Among 9 crystals that contain potassium, the one with a minimum direct gap of 5.86 eV, within 0.10 eV, is sought. Candidates are calculated one after another with PBEsol, using Elk 10.4.9. Before these calculations, the structures had been relaxed with PBE.

The table below lists each candidate together with its mean atomic mass, which is already known.

<table>
<tr><th>candidate</th><th>structure</th><th>mean atomic mass (u)</th></tr>
<tr><td>KF</td><td>rock salt</td><td>29.0</td></tr>
<tr><td>CsKPdBr4</td><td>Pmmm</td><td>85.4</td></tr>
<tr><td>KNbO3</td><td>Amm2</td><td>36.0</td></tr>
<tr><td>KCdCl3</td><td>cubic perovskite</td><td>51.6</td></tr>
<tr><td>KNbO3</td><td>R3m</td><td>36.0</td></tr>
<tr><td>K3P</td><td>P6_3/mmc</td><td>37.1</td></tr>
<tr><td>KAgPdBr4</td><td>Pmmm</td><td>81.9</td></tr>
<tr><td>KBiO2</td><td>R-3m</td><td>70.0</td></tr>
<tr><td>K3BrCl2</td><td>P-6m2</td><td>44.7</td></tr>
</table>

In selecting candidates, use was made of the observation that crystals that contain potassium with a higher mean atomic mass mostly have a smaller minimum direct gap, according to earlier results.

Starting with KCdCl3, the calculated value is 2.29 eV.

The value falls short of the target. The next candidate therefore has a lower mean atomic mass: KF, at 29.0 u, which gives 5.84 eV.

As the result lies within the tolerance, the search ended with this crystal.